# Screening crystals that contain germanium for a target Sommerfeld coefficient

To find which of 10 crystals that contain germanium has a Sommerfeld coefficient of 7.55 mJ/(K²·mol of atoms) within 0.60 mJ/(K²·mol of atoms), I calculated the Sommerfeld coefficient for one candidate at a time with PBEsol+DMFT in w2dynamics. Before these calculations, the structures had been relaxed with a different method, PBEsol. The calculations assume a paramagnet at 600 K.

Previous calculations have already provided the quasiparticle mass enhancement of all candidates, as shown here:

```
candidate	mass enhancement
Fe6SiGe2 (P-62m)	3.492
Mn4SiGe3 (R3)	2.170
FeGePb (Ima2)	3.558
FeSiGe (I4/mmm)	1.434
Fe3Ge2Pb (P6/mmm)	2.595
YFe2Ge2 (I4/mmm)	1.683
GaCo3Ge2 (P6/mmm)	1.520
LaRh2Ge2 (I4/mmm)	1.055
TiCoGe (P-62m)	1.382
TiGe (P2_13)	1.171
```

A rule of thumb from earlier work on crystals that contain germanium: where the quasiparticle mass enhancement is larger, the Sommerfeld coefficient is mostly larger. This guides the choice here.

1. The calculation for Fe3Ge2Pb, the first candidate, gives 16.20 mJ/(K²·mol of atoms).
2. The result is above the target, so I moved to a crystal with a smaller quasiparticle mass enhancement, namely YFe2Ge2 (1.683). That gives 4.13 mJ/(K²·mol of atoms).
3. Drawing a straight line through the last two points, the target sits near a quasiparticle mass enhancement of 1.941. The closest remaining crystal is Mn4SiGe3, at 2.170, which gives 7.47 mJ/(K²·mol of atoms).

So this crystal is the one, found after three runs.